### Which of the crystals that contain zirconium has the volume per atom I am after

Goal: among 13 crystals that contain zirconium, one with a volume per atom of 19.543 Å³, within 0.300 Å³. I run PBE+D3(BJ) in the unnamed plane-wave code on the candidates one after the other.

Candidates with their mean atomic mass, known in advance:

\begin{tabular}{lr}
\hline
candidate & mean atomic mass (u) \\
\hline
Zr2TeSe2S (P3m1) & 83.34 \\
ZrSnSe2S2 (Pm) & 72.00 \\
Zr3Se4S2 (P-3m1) & 72.63 \\
ZrHfF8 (P2) & 42.17 \\
ZrTaTe2Se2 (Cm) & 114.22 \\
ZrTe2 (Cmc2\_1) & 115.47 \\
ZrSnSeS3 (P3m1) & 64.18 \\
ZrHfTe2Se2 (C2/m) & 113.81 \\
ZrSnN2Cl2 (Pmm2) & 51.47 \\
ZrHf3TeSe3S4 (Cm) & 93.29 \\
ZrSeS (P3m1) & 67.42 \\
Zr3TeSe4S (P3m1) & 83.25 \\
ZrW2MoTe8 (Pm) & 131.30 \\
\hline
\end{tabular}

For crystals that contain zirconium, earlier results suggest that when the mean atomic mass is higher, the volume per atom is mostly larger as well. That guides my next pick.

The first candidate is ZrHfTe2Se2, and its volume per atom comes out as 26.700 Å³. Too high. I moved to ZrSnSeS3, whose mean atomic mass is lower (64.18 u), and got 22.570 Å³. The result is above the target, so I picked ZrHfF8, with a lower mean atomic mass of 42.17 u. Result: 12.592 Å³. The linear estimate from the last two results is a mean atomic mass of about 57.50 u. The closest remaining candidate is ZrSnN2Cl2, at 51.47 u, which gives 19.668 Å³. This is within tolerance, so the search ends here after four runs.